Setting the lattice parameter a of PbF2 (fluorite) by adjusting the share of Pb replaced by Sn

At which share of Pb replaced by Sn does the lattice parameter a of PbF2 (fluorite) come to 5.8821 Å, within 0.0060 Å? This is determined here with PET-MAD-S 1.6 calculations carried out in UPET. For this question, the available settings are 0, 25, 50, 75 and 100 %. Runs at any setting in between cannot be made.

The initial run is made at 0 % and gives 5.9285 Å.

The search began at one of the two extreme settings, and the value obtained there was too high. This leaves only the settings on a single side as options, and 50 % was run next. It gave 5.8692 Å.

Since the results at 0 % and 50 % bracket the target, a setting between them, 25 %, is tried next and gives 5.8973 Å.

No available setting meets the target. The neighbouring settings 25 % and 50 % give results on either side of 5.8821 Å, but both lie outside the tolerance. Of the two, 50 % comes closer, with 5.8692 Å, and a linear interpolation between them places the target at about 39 %.